Of 10 films that contain boron, I want the one whose density of states near the Fermi level is 0.511 states/eV per atom, within 0.020 states/eV per atom. Calculations with PBEsol in CP2K are done for one candidate at a time. The mean nearest-neighbour distance of each candidate is known from earlier calculations and is listed below.

\begin{tabular}{lrrr}
\hline
candidate & crystal structure & film & mean nearest-neighbour distance (Å) \\
\hline
B7Sb2As5(110) & – & 12 Å, Sb at the surface & 2.07 \\
B7As5P2(110) & – & 12 Å, P at the surface & 2.02 \\
VB(001) & – & 9 Å, V at the surface & 1.97 \\
RuB2(100) & Pmmn & 4.3 Å & 1.86 \\
WB2(10-10) & P6\_3/mmc & 5.0 Å & 1.81 \\
TaV2B3(001) & – & 9 Å, Ta at the surface & 2.00 \\
V2WB3(001) & – & 9 Å, W at the surface & 1.99 \\
LaNiBN(001) & P4/nmm & 14.9 Å & 1.90 \\
NiB(001) & Cmcm & 5.9 Å & 1.92 \\
V2NiB3(001) & – & 9 Å, Ni at the surface & 1.94 \\
\hline
\end{tabular}

For films that contain boron, earlier results suggest that a larger mean nearest-neighbour distance mostly goes with a lower density of states near the Fermi level, and the choice of candidates follows this.

1. NiB(001) is calculated first and gives 0.332 states/eV per atom.
2. Below target. The next choice is RuB2(100), with a smaller mean nearest-neighbour distance of 1.86 Å, giving 0.408 states/eV per atom.
3. Since the value is too low, a smaller mean nearest-neighbour distance is needed. WB2(10-10) has 1.81 Å and gives 0.516 states/eV per atom.

The search is complete after three runs, since this crystal is the one that was looked for.